Here we search for one setting. What pressure brings the density of ZrNb2N3 (P-3m1) to 7.89 g/cm³? We accept any result within 0.01 g/cm³. The runs use UPET 0.3.1 with PET-MAD-S 1.6. The available settings are 0, 2, 4, 6 and 8 GPa. No values in between can be computed here.

Run one, at 4 GPa, gives 7.96 g/cm³. We are too high at the moment. Recall that pressure raises the density. This points us to 2 GPa, which gives 7.89 g/cm³. That is within the tolerance, so the search ends.